For KNbO3 (R3m), we vary the strain along [0001] under uniaxial stress and calculate the minimum direct gap with PBE in VASP until it meets 3.337 eV, within 0.010 eV. Our setup supports runs at -2, -1, 0, +1 and +2 % only.

The search begins at +1 %, with a result of 3.410 eV. This is too high, and one run does not show which way to move, so the second run goes to 0 %. It gives 3.356 eV. The direction is right, the step too small. A run further on, at -1 %, yields 3.308 eV. Between -1 % and 0 % there is no further setting, and the target of 3.337 eV sits between their results. Neither is within the tolerance. The search reports 0 % as the closest, at 3.356 eV, and estimates by a straight line that the target lies near -0.4 %.